At which biaxial strain in the (110) plane does the minimum direct gap of MgZn4O5 (I-4m2) come to 0.883 eV, within 0.007 eV? I settle this with PBEsol calculations in Quantum ESPRESSO. My calculations are restricted to the settings 0, +1, +2 and +3 %, so I cannot evaluate any value in between.

My first calculation is at 0 %, with a result of 1.022 eV. The first run, at the extreme end of the available settings, gave a result that was too high, so only the settings on one side of it remain. I continue with +2 %, which gives 0.923 eV. I estimate the target at about +2.8 % with a straight line through the previous two runs. Running at +3 %, the nearest setting, I obtain 0.883 eV. The result lies within the tolerance. I end the search after three runs.